# Share of Mo replaced by Au as a means of setting the mean nearest-neighbour distance of Mo (bcc)

The aim is to find the share of Mo replaced by Au at which Mo (bcc) has a mean nearest-neighbour distance of 2.719 Å, to within 0.004 Å. Calculations were carried out with LDA in Quantum ESPRESSO 7.5. The available settings are limited to 0, 25, 50, 75 and 100 %.

At 0 %, the initial calculation yields 2.696 Å. The value from the first run, taken at an end of the range, was too low. Since the search cannot go further in that direction, it proceeds to 25 %, where the value is 2.722 Å. This value meets the target within the tolerance, and the search is therefore complete. An interpolation between the runs places the exact target of 2.719 Å near 22.1 %.